Problem: for ZrHf3O8 (Amm2), which share of Hf replaced by Ti brings the mean nearest-neighbour distance to 1.881 Å within 0.009 Å? Each trial is a PET-MAD-S 1.6 calculation in UPET. Only the settings 0, 33.3, 66.7 and 100 % can be used for runs.

A first run at 0 % yields 2.060 Å. Too high already at the end setting: this leaves only the settings on one side. Trying 33.3 % next gives 1.993 Å.

The last two runs, joined by a straight line, meet the target at about 89 %. At 100 %, the nearest setting, the result is 1.886 Å. The result meets the target 1.881 Å within the tolerance, so no further run is needed.